Tuning the Fermi velocity of TaNbAsP (Imm2): a search over biaxial strain in the (010) plane

The Fermi velocity of TaNbAsP (Imm2) is calculated at several values of biaxial strain in the (010) plane with LDA in PySCF, until it reaches 3.913 ×10⁵ m/s to within 0.030 ×10⁵ m/s. Structural relaxation was carried out separately, with r2SCAN, before these values were calculated. Calculations are available only at -3.6, -2.4, -1.2 and 0 %.

At 0 %, the first calculation gives 3.291 ×10⁵ m/s. A value below the target from the first run, taken at an end of the range, leaves only one direction open. Next in that direction is -2.4 %, with a result of 3.806 ×10⁵ m/s.

The last step went the right way but not far enough, so the next run is at -3.6 %. It gives 3.906 ×10⁵ m/s. This meets the target within the tolerance, so the search is complete after three runs.